Search over strain along [001] under uniaxial stress for a target transverse strain in HfSnO4 (Cmmm)

Sought here is the strain along [001] under uniaxial stress that gives HfSnO4 (Cmmm) a transverse strain of −0.320 % within 0.030 %. The values come from PET-OMat-S in UPET 0.3.1. At settings other than -1, -0.5, +0.5 and +1 %, no runs can be done.

With −1 % as the starting point, the value is 0.332 %.

It is known that a crystal that is stretched in one direction usually shrinks across it. With the current value too high, that points to +0.5 %, and the run there gives −0.166 %.

Following a straight line through the last two runs leads to about +0.96 %. At +1 %, nearest to that, the result is −0.332 %.

This falls within the tolerance, so the search for −0.320 % ends with three runs.